How the pressure can bring Y2InN3 (P-3m1) to a wanted density

The aim of this part is to find the pressure at which the density of Y2InN3 (P-3m1) reaches 7.138 g/cm³, to within 0.030 g/cm³, using PBEsol calculations in VASP 6.6.1. Only the settings 0, 5, 10 and 15 GPa were available for the runs.

I started with a run at 0 GPa, which gives 6.770 g/cm³. It is known that pressure raises the density. As the current value was too low, this pointed towards 5 GPa, and that run returned 6.958 g/cm³. Drawing a straight line through the last two results, the target would be reached at about 9.8 GPa. The closest setting available is 10 GPa, and it gives 7.131 g/cm³. This meets the target of 7.138 g/cm³ within the tolerance, which brought the search to an end.